### Screening crystals that contain boron by density

The question now is which of 15 crystals that contain boron has a density of 5.54 g/cm³, to within 0.20 g/cm³. I calculate the density with PET-OMat-S in UPET 0.3.1, one candidate at a time. What I have to start with is the mean atomic mass of each candidate, listed below.

| candidate | structure | mean atomic mass (u) |
|---|---|---|
| AlBP2 | Pmn2_1 | 24.93 |
| MnIrB4 | Pmm2 | 48.40 |
| BAs | R-3m | 42.87 |
| ZrWB4 | P-6m2 | 53.05 |
| In2BAs3 | Imm2 | 77.54 |
| InB2Sb3 | P3m1 | 83.62 |
| Sc3SnB | Pm-3m | 52.88 |
| B2SbAs | Cm | 54.58 |
| Sc2Al4GaBN8 | I-4m2 | 24.40 |
| Al2B2AsN3 | P3m1 | 24.07 |
| Y2AlBN4 | Pm | 33.95 |
| Al8Ge5B | R-3m | 42.13 |
| ScGa3B3 | R3m | 40.94 |
| CeB3C3 | R3m | 29.80 |
| LuRh3B | Pm-3m | 98.90 |

Earlier results for crystals that contain boron show that those with a higher mean atomic mass mostly have a higher density. I use this to guide my choice.

For ScGa3B3, the first candidate, I find 4.05 g/cm³. Since the value lies below the target, I choose a crystal with a higher mean atomic mass. This is B2SbAs (54.58 u), which gives 5.60 g/cm³. This is close enough to the target of 5.54 g/cm³, so I stop here with this crystal after two runs.